Target mean nearest-neighbour distance of HfTiSi4 (Amm2) and the corresponding strain along [100] under uniaxial stress

The task is to find the strain along [100] under uniaxial stress at which the mean nearest-neighbour distance of HfTiSi4 (Amm2) reaches 2.548 Å, to within 0.001 Å. Calculations with PET-OMat-S in UPET are used to answer it. Calculations can only be run at the following settings: -0.75, 0, +0.75 and +1.5 %.

A first calculation at 0 % yields 2.541 Å.
It is known that stretching a crystal usually moves its atoms apart. As the present value is too low, the next run uses +0.75 %, which returns 2.547 Å.
The result is within tolerance of the target of 2.548 Å, and the search closes here.